There are 11 crystals that contain indium to choose from. We want a minimum direct gap of 1.115 eV, with a tolerance of 0.090 eV. SIESTA 5.4.2 computes one candidate at a time with WC.

The table below lists the known mean atomic mass of each candidate.

```
candidate,structure,mean atomic mass (u)
Zn2Al3InO8,R-3m,32.47
Al3InSb4,P-43m,85.35
AlInO3,R-3,37.96
ScGa2InS6,R3,49.16
In2O3,C2/m,55.53
In2CdO4,spinel,58.01
AlInS3,R-3,47.60
Al2GaInSbAsP2,Pm,62.14
Ga3InO6,Cm,42.00
CsInS2,I4/mcm,77.96
Rb2KInF6,Fm-3m,43.88
```

We limit the rule to crystals that contain indium. For these, earlier results show that a higher mean atomic mass mostly means a smaller minimum direct gap. The next candidate is chosen accordingly.

1. The first candidate is AlInS3. Its minimum direct gap comes out as 1.502 eV.
2. The value is too high. We choose In2O3, whose mean atomic mass is higher, at 55.53 u. It returns 0.650 eV.
3. The linear estimate from the last two results is a mean atomic mass of about 51.20 u. The closest remaining candidate is ScGa2InS6, with 49.16 u. Its result is 1.288 eV.

The search is complete, with no crystal found. The bounds on the mean atomic mass are 49.16 u and 55.53 u. They come from the results so far together with the guiding rule. Every untried candidate lies outside them. The closest result belongs to ScGa2InS6, at 1.288 eV.